Which of the 9 crystals of space group P-6m2 that contain ruthenium reaches a volume per atom of 14.23 Å³, within 0.10 Å³? The candidates are calculated in turn with r2SCAN, using VASP.

The table below lists the candidates together with their mean atomic mass, which is already known.

<table>
<tr><th>candidate</th><th>mean atomic mass (u)</th></tr>
<tr><td>IrRu7</td><td>112</td></tr>
<tr><td>TaNbRuC</td><td>97</td></tr>
<tr><td>CoRu7</td><td>96</td></tr>
<tr><td>RhRu7</td><td>101</td></tr>
<tr><td>HfAlRu3N3</td><td>69</td></tr>
<tr><td>Pt3Ru5</td><td>136</td></tr>
<tr><td>Zr3RuN4</td><td>54</td></tr>
<tr><td>PdRu</td><td>104</td></tr>
<tr><td>HfRu5N6</td><td>64</td></tr>
</table>

For crystals of space group P-6m2 that contain ruthenium, earlier results indicate that a higher mean atomic mass mostly goes with a larger volume per atom, and the choice of candidates is guided by this.

We begin with CoRu7, which gives 13.27 Å³. Too low. We move to a higher mean atomic mass and take IrRu7, whose mean atomic mass is 112 u. The result is 13.64 Å³. The result falls short of the target. The next candidate therefore has a higher mean atomic mass: Pt3Ru5 (136 u), which gives 14.27 Å³. With this value the target of 14.23 Å³ is met within the tolerance, and this crystal is taken as the one sought.